What number of layers brings the electron affinity of Ge2CO2 (I-4m2) to 5.64 eV? We accept anything within 0.01 eV and find it with PBE+D3(BJ) calculations in GPAW 26.7.0. Before any of this, the structures had already been relaxed with r2SCAN+D3(BJ). The list of possible settings is short: 1, 2, 3 and 5 layers. Nothing outside that list can be run.

The first run is at 2 layers, and it gives 5.73 eV.

That is too high, and from one run we can't tell which way to go. So we try 1 layer as well, which gives 5.65 eV. That is within the tolerance, and the search stops after two runs.